Calculations with PBEsol in VASP were used to find the strain along [1-100] under uniaxial stress at which Si5SnC6 (P3m1) attains a density of 4.14 g/cm³, within 0.01 g/cm³. Runs are restricted to the settings -3, -2, -1 and 0 %.

The first run, at 0 %, gave 4.08 g/cm³. Because stretching a crystal usually lowers its density, a value that is too low indicates on which side the next setting should lie. Accordingly, -1 % was tried, with a result of 4.11 g/cm³. A straight line through the last two runs reaches the target at about -2.0 %. The nearest available setting, -2 %, gave 4.14 g/cm³. The target of 4.14 g/cm³ was thus met within the tolerance, and no further runs were made.